Finding the biaxial strain in the (001) plane that gives AlRu (CsCl type) the wanted volume per atom

Here we search for the biaxial strain in the (001) plane that gives AlRu (CsCl type) a volume per atom of 13.05 Å³, within 0.03 Å³. Each run is a calculation with PBEsol in VASP 6.6.1. For this question, the runs are limited to -2, -1, 0, +1 and +2 %. Other settings cannot be computed here.

We start at 0 % and get 13.18 Å³. The value so far is too high. Since stretching a crystal usually gives it more volume, the next run uses -1 %, and it gives 13.05 Å³. This falls within the tolerance, so the search is finished.